## Searching crystals that contain silicon for a target minimum direct gap

We seek, among 10 crystals that contain silicon, a crystal whose minimum direct gap equals 0.472 eV to within 0.090 eV. Each candidate is computed in turn with LDA in CP2K. As a starting point, the table below gives the volume per atom of each candidate from earlier calculations.

```
candidate  structure  volume per atom (Å³)
TiSiC2        P6_3mc                 11.27
ZnSiN2           R3m                 10.22
SiS2          P3_121                 20.19
Si13Ge            R3                 19.70
SiGe            Pmm2                 20.61
ZrSi3O8         Cmmm                  8.84
SiGe           P-6m2                 20.58
Si5GeP8           Cc                 19.70
Si5Ge7            Cm                 20.79
SiO2            Pa-3                  7.20
```

The choice of candidates relies on a trend from earlier results for crystals that contain silicon: a larger volume per atom mostly goes with a smaller minimum direct gap.

The calculation for TiSiC2 comes first and returns 1.120 eV. A larger volume per atom is needed, and Si13Ge (19.70 Å³) is calculated next, returning 1.403 eV. With Si13Ge, the rule of thumb based on volume per atom fails, and the result moves away from the target. The search continues. Since the value is too high, Si5Ge7 is tried next, having a larger volume per atom of 20.79 Å³. It yields 0.252 eV. A straight line through the last two results puts the target at a volume per atom of about 20.58 Å³. Closest among those left is SiGe (P-6m2) (20.58 Å³), which gives 0.660 eV. Next is SiGe (Pmm2), whose volume per atom of 20.61 Å³ is larger. Its result is 0.466 eV. Matching the target of 0.472 eV, this crystal is the one sought, found after five runs.